## Pressure as a means of setting the density of Al2GaN3 (C222)

At what pressure does the density of Al2GaN3 (C222) reach 4.305 g/cm³, within 0.008 g/cm³? We answer this with PET-OMat-S+D3(BJ) calculations in UPET 0.3.1. Runs are limited to 0, 2.5, 5 and 7.5 GPa, and no intermediate settings are available.

The initial calculation at 0 GPa yields 4.253 g/cm³. So far the value is too low. It is known that pressure raises the density. The search therefore moves to 5 GPa, which gives 4.359 g/cm³. A linear estimate from the last two results places the target near 2.5 GPa. We therefore run at 2.5 GPa, the closest available setting, and obtain 4.307 g/cm³. With this, the target of 4.305 g/cm³ is met within the tolerance, and the search stops here.